The goal is a crystal with a bulk modulus of 44.13 GPa, within 2.00 GPa, from among 10 crystals of space group C2/m that contain sulfur. Each candidate is computed separately using MACE-MPA-0+D3(BJ) in MACE.

Earlier calculations provide the following formation energy for the candidates.

```json
[
  {"candidate": "Zr2Hf3S10", "formation energy (eV/atom)": -1.6755},
  {"candidate": "Sb4Te3S3", "formation energy (eV/atom)": -0.2037},
  {"candidate": "HfSn3S8", "formation energy (eV/atom)": -0.8204},
  {"candidate": "LiNbSO", "formation energy (eV/atom)": -1.8118},
  {"candidate": "AlGaS3", "formation energy (eV/atom)": -0.9666},
  {"candidate": "Ga2SeS4", "formation energy (eV/atom)": -0.5057},
  {"candidate": "Ti2Sn3S10", "formation energy (eV/atom)": -0.8603},
  {"candidate": "HfSn2S6", "formation energy (eV/atom)": -0.9088},
  {"candidate": "ZrHfSn2S8", "formation energy (eV/atom)": -1.0669},
  {"candidate": "NbSeSBr2", "formation energy (eV/atom)": -1.0034}
]
```

The choice is guided by earlier results for crystals of space group C2/m that contain sulfur. In these, a higher formation energy mostly accompanies a lower bulk modulus.

1. For the first candidate, AlGaS3, the calculated bulk modulus is 84.38 GPa.
2. A value above the target calls for a higher formation energy. The choice is Sb4Te3S3, whose formation energy is -0.2037 eV/atom, and its result is 28.25 GPa.
3. A straight line through the two most recent points reaches the target at a formation energy of roughly -0.4195 eV/atom. The nearest candidate left is Ga2SeS4, at -0.5057 eV/atom, and its result is 27.58 GPa.
4. Ga2SeS4 does not follow the expected trend, since its result lies further from the target. The formation energy is not the only influence. The search is continued. A value below the target calls for a lower formation energy. The choice is HfSn3S8, whose formation energy is -0.8204 eV/atom, and its result is 44.69 GPa.

The target was 44.13 GPa. This crystal meets it within the tolerance, so the search stops here.